Search for CaF2 (fluorite): at what biaxial strain in the (001) plane is the maximum zone-centre phonon frequency without LO shift equal to 321.08 cm⁻¹, within 0.50 cm⁻¹? Each run is a PBEsol calculation in GPAW. Runs are available only at 0, +1.5, +3 and +4.5 %.

First run: +3 %, giving 326.03 cm⁻¹. That is too high. One run does not show which way to go. A second run is made at 0 %. It gives 318.82 cm⁻¹. A straight line through the last two runs reaches the target at about +0.9 %. The nearest setting available is +1.5 %. It gives 321.24 cm⁻¹. This meets the target of 321.08 cm⁻¹. No further runs.